The aim here is to find the share of Si replaced by Sn at which the volume per atom of Si3Ge3N8 (P-6) reaches 11.37 Å³ within 0.20 Å³, using PET-MAD-S 1.6 calculations in UPET 0.3.1. Runs are available at 0, 33.3, 66.7 and 100 % and at no other settings, which means the setting in question can only be one of these.

Starting at 100 %, the calculation gives 14.33 Å³. The first run sat at one end of the available settings, and its value came out too high. That left settings on one side only, so the search moved to 66.7 %, which gave 13.29 Å³. A linear estimate from the last two results places the target near 5 %. The closest setting available is 0 %, where the value is 11.29 Å³. This satisfies the tolerance, and the search is complete.

For reference, the runs discussed so far are listed below in chronological order.

```
share replaced (%)  volume per atom (Å³)
100                                14.33
66.7                               13.29
0                                  11.29
```